Screening crystals of space group I4/m for a target maximum zone-centre phonon frequency without LO shift

Which of 11 crystals of space group I4/m has a maximum zone-centre phonon frequency without LO shift of 279.67 cm⁻¹, within 20.00 cm⁻¹? We calculate the maximum zone-centre phonon frequency without LO shift one candidate at a time with SevenNet-0 in SevenNet.

Earlier calculations provide the bulk modulus for every candidate, as summarised below.

```
candidate  bulk modulus (GPa)
Na4PtO4                  24.1
HfTi4N4                 238.9
Sr2LiRuO6                95.9
Ni2Pt12Ru               219.2
Cd4HgO5                 128.3
Ni2CuPt12               214.8
CrNi4                   191.1
Zr4HfS10                128.6
FeNi2Pt12               219.7
Na4TaO4                  40.7
Zr4HfSe10                98.7
```

Earlier results for crystals of space group I4/m show that those with a higher bulk modulus mostly have a lower maximum zone-centre phonon frequency without LO shift, and this guided the choice of candidates.

For the first candidate, Ni2Pt12Ru, the calculation gives 165.00 cm⁻¹. Since the result lies below the target, we turn to a crystal with a lower bulk modulus, namely CrNi4 (191.1 GPa), which yields 276.50 cm⁻¹. This is the crystal that was sought, and the search ends here.